For NaCu3O2 (R-3m), the pressure is varied until the lattice parameter a comes to 5.977 Å within 0.007 Å, with each run calculated by PBEsol in VASP 6.6.1. Runs are possible only at the following settings: 0, 2.5, 5 and 10 GPa.

The first run, at 0 GPa, gives 5.992 Å.

At present the value is too high. Physics tells us that pressure usually shortens the lattice parameters, so 2.5 GPa comes next. Its result is 5.957 Å. No available setting gives a result within the tolerance. The target 5.977 Å falls between the results for 0 GPa and 2.5 GPa, two neighbours, and 0 GPa comes closest at 5.992 Å. Interpolating in a straight line gives about 1.1 GPa.